Finding the share of Ni replaced by Pt that gives FeNi3 (Cu3Au type) a target density

Goal of this workflow: a density of 16.274 g/cm³ (within 0.500 g/cm³) for FeNi3 (Cu3Au type), reached by adjusting the share of Ni replaced by Pt. Each run is a PET-OMat-S calculation in UPET. The set of settings that can be run is fixed to 0, 33.3, 66.7, 83.3 and 100 %.

The first run, at 33.3 %, gives 12.323 g/cm³.
This is too low. To find out which way the value moves, we make a second run at 0 % and get 8.747 g/cm³.
The last two results, joined by a straight line, point to about 70 %. Running at the nearest available setting, 66.7 %, gives 15.327 g/cm³.
From the last two runs, a linear estimate lands at about 76 %. The closest setting we have is 83.3 %. There the value is 16.600 g/cm³.
Since the value is within the tolerance, the workflow stops at this point.